Using PBEsol in Quantum ESPRESSO 7.5, I searched for the share of Na replaced by Li at which NaBr (rock salt) has a transverse speed of sound of 1.93 km/s, to within 0.02 km/s. The available runs cover 0, 25, 75 and 100 % and nothing in between.

The first run, at 100 %, gives 2.29 km/s. My first run used a setting at one end of the available range, and the value came out too high. That left only the settings on one side. I ran 25 % next, and it gave 1.99 km/s. From a straight line through the last two runs I expect the target near 10 %, so I go to 0 %, the closest available. The result is 1.93 km/s. This result meets the target within the tolerance, and three runs were enough.